### Matching a target density within crystals that contain boron

The aim is to find which of 11 crystals that contain boron has a density of 3.2 g/cm³ within 0.3 g/cm³. Calculations with PBE in the unnamed plane-wave code treat the candidates one after the other.

The following table gives the known mean atomic mass of each candidate.

| candidate | structure | mean atomic mass (u) |
|---|---|---|
| BAs | Cmm2 | 43 |
| Ta3B2N | P6/mmm | 96 |
| CaB3F4 | Im-3m | 19 |
| ZrB2 | P4/mmm | 38 |
| PtBH4 | F-43m | 35 |
| BP2 | I4_1/amd | 24 |
| Nb3B5 | P4mm | 42 |
| B6N | P6mm | 11 |
| Ru4B | Im-3m | 83 |
| Rb2Si2B | I4/mmm | 48 |
| BAs | rock salt | 43 |

Among crystals that contain boron, earlier results indicate that the mean atomic mass and the density mostly rise together, with a higher mean atomic mass pointing to a higher density. This guides the search.

For Nb3B5, the first candidate, the calculation gives 6.6 g/cm³. The result lies above the target, which points to B6N with its lower mean atomic mass of 11 u. It yields 2.1 g/cm³. A linear estimate from the last two results places the target near a mean atomic mass of 19 u. The nearest remaining candidate, CaB3F4 with 19 u, yields 2.6 g/cm³. A straight line through the last two results puts the target at a mean atomic mass of about 29 u. Of the remaining candidates, BP2 comes closest (24 u) and gives 3.3 g/cm³. We reach the target with BP2, at 3.3 g/cm³, after four runs in total.